This section records a search for the biaxial strain in the (11-20) plane at which the density of SiO2 (P3_221) equals 2.64 g/cm³ to within 0.01 g/cm³. All runs used PBEsol in Quantum ESPRESSO 7.5. Only the settings -1.5, -0.75, 0, +0.75 and +1.5 % are open to calculation here.

I started at 0 %, which gives 2.60 g/cm³. So far the value is too low. Since stretching a crystal usually lowers its density, I moved to −1.5 %, which gives 2.67 g/cm³.

The linear estimate from the last two runs is about −0.86 %. I used −0.75 %, the nearest setting available, and it gives 2.64 g/cm³. That result lies close enough to the target of 2.64 g/cm³, and the search stops after three runs.